This entry identifies which of 12 films with (100) faces that contain sulfur has an electron affinity of 3.992 eV, within 0.080 eV. It calculates the electron affinity for one candidate at a time with LDA in GPAW 26.7.0. Earlier calculations provide the band gap of every candidate. The table shows these values.

| candidate | crystal structure | film | band gap (eV) |
|---|---|---|---|
| NaAg2SbS4(100) | I-42m | 9.1 Å | 0.95 |
| Sc2SeS2(100) | I-4m2 | 7.6 Å | 0.45 |
| CaMoS2Cl(100) | I-4m2 | 7.6 Å | 0.21 |
| Cd2SeS(100) | Pmn2_1 | 4.2 Å | 2.15 |
| CuAsS(100) | Pnma | 5.6 Å | 0.34 |
| ScIn3Te2S2(100) | – | 8 Å, S at the surface | 0.86 |
| Ga2S3(100) | Imm2 | 5.4 Å | 1.96 |
| Zn3SeS2(100) | Imm2 | 3.8 Å | 2.63 |
| Li2Bi2Se3S(100) | Imm2 | 8.4 Å | 0.64 |
| LiAgS(100) | Cmcm | 9.0 Å | 2.04 |
| BeGaAgS3(100) | P-1 | 14.6 Å | 0.89 |
| Au4S3O3(100) | C2 | 12.9 Å | 0.23 |

The search relies on a trend from earlier results for films with (100) faces that contain sulfur: where the band gap is larger, the electron affinity is mostly smaller.

The search starts with BeGaAgS3(100), whose electron affinity comes out at 5.548 eV. That is too high, so the next candidate has a larger band gap: Zn3SeS2(100), with a band gap of 2.63 eV. It gives 3.463 eV. A linear estimate from the last two results places the target near a band gap of 2.19 eV. The closest candidate left is Cd2SeS(100), at 2.15 eV, which yields 4.003 eV. This crystal meets the target of 3.992 eV, so no further candidate follows.